The task was to find, by calculation with PBEsol in GPAW, the pressure at which TlAuPd2 (P4_2/mmc) has a density of 15.44 g/cm³ within 0.03 g/cm³. Keep in mind that we can run it at 0, 2, 4 and 6 GPa, and at no other setting.

The first setting tried was 0 GPa, and it gave 15.05 g/cm³. The value so far is too low. Since pressure raises the density, the next setting belongs on the side that corrects this, so I tried 4 GPa, which gives 15.42 g/cm³. That meets the target within the tolerance, so there was no need to go further. In all, the search used two runs.